We look for the pressure at which MgZnSeS (P3m1) has a band gap of 2.19 eV. A result within 0.02 eV of this counts as a match. All runs use PBEsol+U in VASP 6.6.1. The atomic positions and cell shapes come from an earlier relaxation with r2SCAN. It helps to know from the start that runs are possible only at 0, 1.5, 3 and 6 GPa and at no setting in between.

To start, we run the calculation at 6 GPa. It gives 2.42 eV. A value that is too high at an extreme setting narrows the search a good deal: only the settings on one side are left. Following this, we move on to 3 GPa. The calculation gives 2.27 eV. If we draw a straight line through the last two results, it meets the target at roughly 1.4 GPa. We take the closest available setting, 1.5 GPa, and get 2.18 eV. This is within the tolerance, so we stop. In total the search needed three runs.